At which biaxial strain in the (100) plane does the density of CuPt (C2) reach 16.209 g/cm³ within 0.030 g/cm³? Determined by calculations with r2SCAN in VASP. Runs are possible only at -3.6, -2.4, -1.2 and 0 %.

Run 1 at 0 %: 15.760 g/cm³. As stretching a crystal usually lowers its density, a value that is too low points to −1.2 %. That run gives 15.975 g/cm³.

The last two runs, joined by a straight line, put the target near −2.5 %. At −2.4 %, the closest setting available: 16.192 g/cm³. That matches 16.209 g/cm³ within tolerance, and the search stops here, after three runs.

Runs in chronological order:

```
strain (%),density (g/cm³)
0,15.760
-1.2,15.975
-2.4,16.192
```